The question: which of 14 crystals of four elements has a mean nearest-neighbour distance of 2.1996 Å, within 0.0300 Å? The mean nearest-neighbour distance is calculated with PW91 in SIESTA, one candidate at a time.

For each candidate, the mean atomic mass is already known:

\begin{tabular}{lr}
\hline
candidate & mean atomic mass (u) \\
\hline
Zr2Si3GeN8 (Pm) & 32.24 \\
Ba2HfPbO6 (Fm-3m) & 75.63 \\
Ba2SrTi3O9 (P4mm) & 43.32 \\
CoNi2IrSi4 (Pm) & 60.11 \\
ZrHfNiP (P2\_1/m) & 89.85 \\
SrHgPI (Pmm2) & 111.52 \\
Hf4Mo2CN5 (P-3m1) & 82.33 \\
CrInAsO6 (P312) & 37.53 \\
Na2Mg2GeSe (Pmm2) & 41.03 \\
Mg3TeSeS (P3m1) & 51.92 \\
MnCoCu2O4 (I-4m2) & 38.12 \\
Sr2TiSnO6 (P4/mmm) & 43.78 \\
SrCaHf2O6 (P4/mmm) & 58.07 \\
ZrTaAlC3 (Imm2) & 55.86 \\
\hline
\end{tabular}

We know something from earlier results. In crystals of four elements, the mean nearest-neighbour distance is mostly larger when the mean atomic mass is higher. The search uses this. We start with CrInAsO6. The result is 1.9640 Å. Too low. The next choice is ZrTaAlC3, whose mean atomic mass is higher, at 55.86 u. Its result is 2.2178 Å. That crystal meets the target of 2.1996 Å. The search ends after two runs.